In this example we search for a value of the pressure. At that value, the lattice parameter a of YScO3 (P6_3/mmc) should be 3.543 Å, give or take 0.003 Å. We use PET-OMat-S+D3(BJ) in UPET for every run. Only the following settings can be chosen for a run: 0, 3, 6 and 9 GPa.

At 0 GPa, the first calculation yields 3.579 Å. The current value is too high. Here the physics helps, since pressure usually shortens the lattice parameters. The next setting is therefore 3 GPa. It gives 3.560 Å.

A linear estimate from the last two runs points to about 5.7 GPa. We cannot use that exact value. The closest setting is 6 GPa, and it gives 3.544 Å. That is what we wanted. The target of 3.543 Å is reached within the tolerance, and the search ends after three runs.